Calculations with PBEsol+D3(BJ) in SIESTA are run on one candidate at a time to find which of 9 crystals of space group R-3m has a density of 3.69 g/cm³, within 0.20 g/cm³.

Listed below is the mean atomic mass of each candidate, known beforehand.

| candidate | mean atomic mass (u) |
|---|---|
| Sr2IN | 79.0 |
| BaCaC2O6 | 29.7 |
| Ca3As2O8 | 30.6 |
| MgZnO2 | 30.4 |
| Bi2S3 | 102.8 |
| KLaS2 | 60.5 |
| Bi2Te3 | 160.2 |
| Ca2IN | 55.3 |
| Bi2Se3 | 131.0 |

Among crystals of space group R-3m, a higher mean atomic mass has mostly gone with a higher density in earlier results. The choice follows this. First comes MgZnO2. Its density is 5.42 g/cm³. As the value is above the target, BaCaC2O6 is chosen next for its lower mean atomic mass of 29.7 u. It yields 3.63 g/cm³. That matches the target of 3.69 g/cm³ within the tolerance, so this is the crystal looked for, found after two runs.